Which of the crystals of three elements comes closest to the wanted band gap

Which of 9 crystals of three elements has a band gap of 4.64 eV, within 0.20 eV? To find out, we calculate the band gap for one candidate after another with LDA in GPAW. Before these calculations, all structures were relaxed with PBEsol.

The mean atomic mass is already known for every candidate and is listed below.

| candidate | mean atomic mass (u) |
|---|---|
| YTaS4 (P-4m2) | 66 |
| ZnSnB4 (Pmmm) | 38 |
| NbAsO4 (Pna2_1) | 39 |
| In2NiAu (P3m1) | 121 |
| Cr2FeS4 (spinel) | 41 |
| Ga2PbO4 (Ama2) | 59 |
| MnMoS3 (P2_1/m) | 49 |
| CaCO3 (R-3c) | 20 |
| MgVO3 (Cmcm) | 25 |

The choice is guided by a pattern seen in earlier results for crystals of three elements: a higher mean atomic mass mostly comes with a smaller band gap.

A first calculation for YTaS4 gives a band gap of 0.00 eV. Below target. A candidate with a lower mean atomic mass is taken: CaCO3, mean atomic mass = 20 u, giving 4.91 eV. A linear estimate based on the last two results points to a mean atomic mass of about 23 u. Among the candidates still open, MgVO3 (25 u) is nearest, giving 0.55 eV. The search ends here without a match. Going by the results so far and the rule that guided the search, the crystal we are after should have a mean atomic mass between 20 u and 25 u, but none of the candidates we have not yet tried falls in that range. The closest result came from CaCO3, at 4.91 eV.